**A screen of crystals that contain bromine for a chosen minimum direct gap**

Using PBEsol in VASP, we calculate the minimum direct gap of 12 crystals that contain bromine one by one until a value of 2.090 eV, within 0.100 eV, is found.

Values of the formation energy are already available for all candidates from earlier calculations and are summarized in the following table.

```
candidate     structure  formation energy (eV/atom)
Cs2SnPbBr6         P4/m                       -1.39
CsKPb2Br6        P4/mmm                       -1.34
RbBrF6              R-3                       -1.61
Na2InH4BrO4      P4/nmm                       -1.38
Na2BrClO6            Cm                       -0.70
ZrZnBr6             R-3                       -1.27
Cs2Pb2Br3Cl3       Pmmm                       -1.47
Cs3LuBr3Cl3         R3m                       -2.07
Cs2Pb2BrCl5        Cmmm                       -1.52
Ba5Br8Cl2          P4/n                       -2.42
Tl2SnBr6          Fm-3m                       -0.88
BaAlGaBr2O3       P-62c                       -2.18
```

Among crystals that contain bromine, a higher formation energy has mostly gone together with a smaller minimum direct gap in earlier results, and the choice of candidates is guided by this.

The search begins with RbBrF6. Its minimum direct gap is 4.034 eV. Because this is too high, the search moves to Tl2SnBr6, a crystal with a higher formation energy of -0.88 eV/atom. Its result is 0.876 eV. A straight line through the last two results puts the target at a formation energy of about -1.16 eV/atom. Of the crystals left, ZrZnBr6 comes nearest, with -1.27 eV/atom, and gives 2.147 eV. No further crystals need to be examined, since this one meets the target within the tolerance.